## A search among bismuth-doped crystals for a prescribed change in volume per atom

Among 11 bismuth-doped crystals, a crystal is sought whose change in volume per atom equals 3.422 % to within 0.200 %. Candidates are calculated one after the other with MACE-MPA-0 in MACE 0.3.16.

For each candidate, the distance to the site's neighbours has been obtained in earlier calculations. These values are as follows.

| candidate | crystal structure | defect | mean distance to neighbours (Å) |
|---|---|---|---|
| SiGe3O8 | Cmmm | Bi-doped, cell of 24 atoms | 2.11 |
| CoCl2 | I-42d | Bi-doped, cell of 30 atoms | 2.64 |
| GeSn3O8 | Pmmm | Bi-doped, cell of 24 atoms | 2.20 |
| Ca3TeC | Pm-3m | Bi-doped, cell of 35 atoms | 3.53 |
| Hf2SiSnO8 | I-4m2 | Bi-doped, cell of 24 atoms | 2.20 |
| Mg3Zn5O8 | Imm2 | Bi-doped, cell of 32 atoms | 2.28 |
| ZrHfTi2N4 | C2/m | Bi-doped, cell of 32 atoms | 2.38 |
| Cd4Se3S | P3m1 | Bi-doped, cell of 32 atoms | 2.82 |
| CdHg3Te2Se2 | Cmm2 | Bi-doped, cell of 32 atoms | 2.86 |
| ZnTe | wurtzite | Bi-doped, cell of 36 atoms | 3.04 |
| TiZn2O4 | P4_322 | Bi-doped, cell of 28 atoms | 2.25 |

Within bismuth-doped crystals, earlier results show a smaller change in volume per atom mostly accompanying a larger distance to the site's neighbours, which guides the selection.

Starting with Bi-doped CdHg3Te2Se2, the calculation gives a change in volume per atom of 0.235 %.

This is too low, so a crystal with a smaller distance to the site's neighbours is taken next: Bi-doped GeSn3O8, whose distance to the site's neighbours is 2.20 Å. It gives 3.515 %.

This crystal is the one looked for, and no further candidates need to be examined.